Using PET-OMAD-S in UPET, I calculate the maximum zone-centre phonon frequency without LO shift of 13 crystals of space group I-42m one by one until one comes to 370 cm⁻¹, within 5 cm⁻¹.

From earlier calculations I already know the bulk modulus of every candidate:

| candidate | bulk modulus (GPa) |
|---|---|
| Mg2AlAuTe4 | 43 |
| LiZn2InSe4 | 46 |
| Ga4Bi2SbP | 50 |
| Al4SbAs3 | 62 |
| HfCu4S4 | 85 |
| GaAl3N4 | 191 |
| AlGa2InAs4 | 61 |
| InCd2AgSe4 | 51 |
| CaCu2SiTe4 | 45 |
| Zn2AlAgSe4 | 61 |
| Cu2HgSiTe4 | 54 |
| Ga4SbAsP2 | 66 |
| AlIn3Sb4 | 43 |

Earlier results for crystals of space group I-42m show that those with a higher bulk modulus mostly have a higher maximum zone-centre phonon frequency without LO shift. I use this to choose the next candidate. I start with AlIn3Sb4. The calculation gives 294 cm⁻¹. The result is below the target. I therefore choose Ga4SbAsP2, with a higher bulk modulus of 66 GPa, and get 331 cm⁻¹. From a linear estimate through the last two results, I expect the target near a bulk modulus of 90 GPa. The closest remaining candidate is HfCu4S4, at 85 GPa. It yields 422 cm⁻¹. After three runs, I have not found the crystal I am looking for. The results so far and the rule that guided the search put its bulk modulus between 66 GPa and 85 GPa, but none of the candidates I have not yet tried falls in that range. The closest result was for Ga4SbAsP2, at 331 cm⁻¹.